# Mg2C3 (Pnnm): finding the biaxial strain in the (001) plane for a given density

Which biaxial strain in the (001) plane gives Mg2C3 (Pnnm) a density of 2.184 g/cm³, within 0.004 g/cm³? Runs with PET-OMat-S in UPET settle this. The runs are restricted to -3.6, -2.4, -1.2 and 0 %, and no other settings are available.

Run 1 at -2.4 %: 2.240 g/cm³. The value so far is too high. Since stretching a crystal usually lowers its density, the next setting to try is -1.2 %, which gives 2.214 g/cm³. A straight line through the last two runs reaches the target at about +0.2 %. The nearest available setting is 0 %, which gives 2.186 g/cm³. That is close enough to the target, so we stop here.